**Tuning the strain along [010] under uniaxial stress to reach a chosen volume per atom in Si4GeC (Imm2)**

The goal is a volume per atom of 17.22 Å³ for Si4GeC (Imm2), within 0.01 Å³. We look for the strain along [010] under uniaxial stress that gives it. The runs use PET-OMat-S in UPET 0.3.1. The catch is that runs exist for 0, +0.8, +1.6 and +2.4 % and for nothing in between.

The search begins at 0 %, which gives 17.15 Å³. Right now we are too low. From physics, stretching a crystal usually gives it more volume. So the next run should use +1.6 %. That run gives 17.30 Å³.

Draw a straight line through the last two runs. It hits the target at about +0.75 %. The nearest setting we can use is +0.8 %, and it gives 17.22 Å³. This is close enough to 17.22 Å³. We are done, after three runs.